Search for a target effective hole mass among crystals of space group R3m

This search aims to identify, among 10 crystals of space group R3m, one whose effective hole mass equals 0.81 mₑ within 0.02 mₑ. The effective hole mass of each candidate is computed individually with r2SCAN in VASP.

The band gap of each candidate is known from earlier calculations and is listed below.

```
candidate      band gap (eV)
Al5Sb2P3               0.640
Mg2Zn5O7               1.470
Ag6SbPTe6              0.574
Al3B2As3P2             0.782
Zn4HgTe5               0.863
Ti4PdPt3Si3Sn          1.008
ZnCd4Te5               1.136
GaB4N5                 2.775
Al4P3N                 0.893
AlIn4As3P2             0.609
```

For crystals of space group R3m, the effective hole mass is mostly larger where the band gap is larger, according to earlier results. This relation informs the selection.

The first crystal taken up is Ti4PdPt3Si3Sn, and its effective hole mass is found to be 0.72 mₑ. The result lies below the target. Moving to a larger band gap, the next candidate is ZnCd4Te5 (1.136 eV), which gives 0.22 mₑ. The result for ZnCd4Te5 moved away from the target, contrary to the rule of thumb, which shows that the band gap is not the only factor. The search continues. Because the result lies below the target, the choice falls on a crystal with a larger band gap, namely GaB4N5 (2.775 eV). The calculated value is 0.88 mₑ. The result lies above the target. Moving to a smaller band gap, the next candidate is Mg2Zn5O7 (1.470 eV), which gives 0.81 mₑ. This crystal is therefore the one sought, and the search ends here.